### Searching crystals that contain titanium for a given density of states near the Fermi level

One candidate at a time, PBEsol calculations in VASP 6.6.1 give the density of states near the Fermi level of 13 crystals that contain titanium until one reaches 0.663 states/eV per atom, within 0.030 states/eV per atom. Known from earlier calculations, the mean nearest-neighbour distance values of the candidates are as follows.

```
candidate           mean nearest-neighbour distance (Å)
Ti3Al4 (C2/m)                                      2.70
Ti4C3N (Pm-3m)                                     2.14
MgTiInC (P-6m2)                                    2.37
TiAl4W (Amm2)                                      2.67
Zr3Ti2N5 (I4/mmm)                                  2.17
TiNbAl3Co3 (P-4m2)                                 2.61
Ti3Nb (I4/mmm)                                     2.76
Ti2TaNbSi4 (Pmm2)                                  2.58
TiTaGe2 (Amm2)                                     2.70
Ti4C3N (R-3m)                                      2.12
TiTaAl4 (Amm2)                                     2.71
NaTiBrN (R3m)                                      2.35
HfTiCuSb3 (Pmm2)                                   2.80
```

The choice rests on earlier results for crystals that contain titanium. There, the density of states near the Fermi level is mostly higher where the mean nearest-neighbour distance is larger. The first candidate is Zr3Ti2N5. Its density of states near the Fermi level comes out as 0.393 states/eV per atom. Too low. A crystal with a larger mean nearest-neighbour distance comes next: NaTiBrN, at 2.35 Å. It gives 0.404 states/eV per atom. Below target, so Ti2TaNbSi4 is chosen for its larger mean nearest-neighbour distance of 2.58 Å. It yields 0.536 states/eV per atom. The last two points suggest, on a straight line, a mean nearest-neighbour distance of about 2.80 Å. With 2.80 Å, HfTiCuSb3 is the closest remaining choice, giving 0.654 states/eV per atom. That matches 0.663 states/eV per atom within the tolerance, so this is the crystal.